## A target band gap among crystals that contain nitrogen

We look for a crystal among 10 crystals that contain nitrogen whose band gap is 1.3 eV, to within 0.1 eV. Each candidate is calculated in turn, using PBE in Quantum ESPRESSO. The crystal structures were relaxed beforehand with PBEsol. Below, the candidates are listed with their known mean atomic mass.

```
candidate	mean atomic mass (u)
Sc2AlInN4 (Cm)	36
ZrTiN2O (Cm)	37
Nb3CN2 (P-3m1)	53
Al2GaPN2 (P3m1)	30
InAlN2 (Pmn2_1)	42
Si2GeN4 (spinel)	26
Al2InN3 (Cmc2_1)	35
TaNbCN (R3m)	75
Hf4MoN5 (R-3m)	88
NaGeNO (Pca2_1)	31
```

Among crystals that contain nitrogen, a higher mean atomic mass mostly goes with a smaller band gap. The search uses this rule to choose the next candidate.

We start with NaGeNO. The calculation gives 3.0 eV.

The target is lower than this result. A candidate with a higher mean atomic mass is therefore chosen. Nb3CN2, at 53 u, gives 0.0 eV.

From a linear estimate through the last two points, the target lies at a mean atomic mass of about 43 u. InAlN2, at 42 u, comes closest and returns 1.1 eV.

The target is estimated at a mean atomic mass of about 40 u by a straight line through the last two points, and ZrTiN2O, with 37 u, is the closest remaining choice. It gives 1.3 eV.

This crystal meets the requirement. The search ends after four runs.